## Search over biaxial strain in the (001) plane for a wanted maximum zone-centre phonon frequency without LO shift of YSc2InN4 (P4mm)

This search looked for the biaxial strain in the (001) plane that brought the maximum zone-centre phonon frequency without LO shift of YSc2InN4 (P4mm) to 598 cm⁻¹, with a tolerance of 1 cm⁻¹, using PBEsol in VASP 6.6.1. Only the settings -2.25, -1.5, -0.75 and 0 % were available for the runs.

The first run, at 0 %, gave 605 cm⁻¹. A value that was too high came from the first run, which had used the setting at the end of the range. The search therefore continued with -1.5 % on the only side left, and this run gave 594 cm⁻¹. A straight line through the last two runs reached the target at about -0.95 %. The nearest setting available was -0.75 %, which gave 599 cm⁻¹. This value was accepted as within the tolerance, which ended the search.